Finding the biaxial strain in the (001) plane that gives Ba2ZnSb2 (Ibam) a chosen in-plane stress

Question: at which biaxial strain in the (001) plane does the in-plane stress of Ba2ZnSb2 (Ibam) reach -0.386 GPa, within 0.070 GPa? Calculations with PET-MAD-S 1.6 in UPET answer it. Runs are possible only at the following settings: -1, -0.5, +0.5 and +1 %.

A first run at -1 % yields -0.796 GPa. So far the value is too low, and more stretching needs more tensile stress. Hence the next run uses -0.5 %. Result: -0.388 GPa. The result is close enough to -0.386 GPa, and the search is complete after two runs.